Looking for a crystal with a chosen electron affinity among single layers

In this part I wanted to find out which of 9 single layers has an electron affinity of 5.413 eV, within 0.060 eV. I calculated the electron affinity for one candidate at a time with LDA in GPAW. For the geometry of each crystal I used structures relaxed earlier with PBE. For each candidate, the band gap is known from earlier calculations, as shown in the following table.

```
candidate  band gap (eV)
MnPtSe2S2          0.239
Bi5SbSe9           0.637
ZrSeS              0.478
CaCdCl4            3.835
Nb2WMoS8           0.000
BiSbI6             2.261
MgCdCl4            4.034
GeO                1.871
CrCl3              1.465
```

I chose the next candidate based on earlier results for single layers, where a larger band gap usually comes with a smaller electron affinity. I started with BiSbI6, which gave 4.059 eV. This was too low, so I chose a crystal with a smaller band gap next: Nb2WMoS8, whose band gap is 0.000 eV. It gave 6.123 eV. A straight line through the last two results puts the target at a band gap of about 0.778 eV. Of the candidates left, Bi5SbSe9 (0.637 eV) comes nearest, and it gave 5.425 eV. That meets the target of 5.413 eV within the tolerance, so this is the crystal I wanted, found after three runs.